We determine the pressure at which the lattice parameter b of Si5Sn (Imm2) reaches 11.887 Å to within 0.003 Å, using PBEsol calculations performed with VASP 6.6.1. Calculations could be carried out only at 0, 0.5, 1 and 1.5 GPa.

At 1.5 GPa, the first result is 11.818 Å. The value obtained so far is too low. Since pressure usually shortens the lattice parameters, the next run used 1 GPa, which gave 11.840 Å. The straight line through the preceding two runs meets the target at roughly -0.07 GPa. At the nearest available setting, 0 GPa, the result is 11.887 Å. This value lies within the tolerance, and the search therefore ends after three runs.